## Selecting from crystals of space group Pn-3m by target maximum zone-centre phonon frequency without LO shift

One candidate at a time, the maximum zone-centre phonon frequency without LO shift of 9 crystals of space group Pn-3m is calculated with PET-OMat-S in UPET 0.3.1 until one comes to 508.35 cm⁻¹ within 20.00 cm⁻¹. For each candidate, the volume per atom from earlier calculations is as follows.

```
candidate  volume per atom (Å³)
Cd3Sb2                     32.3
Cu2O                       13.1
Ag2O                       18.6
Na2O                       21.5
Cu3Sb2                     21.1
In2O                       22.8
Hg2O                       24.6
Hg3As2                     28.4
Li2O                       12.2
```

Earlier results for crystals of space group Pn-3m show that those with a larger volume per atom mostly have a lower maximum zone-centre phonon frequency without LO shift, which guides the choice.

Starting with Cu2O, the calculated maximum zone-centre phonon frequency without LO shift is 617.40 cm⁻¹. That is too high. The next candidate has a larger volume per atom: Ag2O (18.6 Å³), which gives 514.59 cm⁻¹. The search ends with this crystal, which meets the target after two runs.